Using UPET with PET-OMat-S+D3(BJ), a series of runs for La2O3 (P-3m1) was made to locate the strain along [0001] under uniaxial stress that gives a density of 6.653 g/cm³ to within 0.007 g/cm³. Only the settings -2, -1, 0, +1 and +2 % were accessible in the calculations.

A value of 6.679 g/cm³ is obtained in the first run, at 0 %. So far the result is too high, and stretching a crystal usually lowers its density. The search therefore moves to +2 %, where the value is 6.614 g/cm³. The linear estimate based on the last two runs is about +0.8 %. Running at the nearest available setting, +1 %, yields 6.648 g/cm³. Since this is within the tolerance, no further runs are needed, and the search is complete after three runs.